The question for MgGeO3 (R32) is at which pressure its lattice parameter a reaches 4.941 Å, within 0.003 Å. We are answering it with rigid-ion Morse calculations in LAMMPS 22 Jul 2025. We can carry out the calculations at 0, 2, 4 and 8 GPa, and at no other settings.

We started at 4 GPa and got 4.973 Å.

So far the result is too high. Since pressure usually shortens the lattice parameters, we moved to 8 GPa next, and that gave 4.942 Å.

We are now within the tolerance of the target, so no further runs are needed. In total the search took two runs.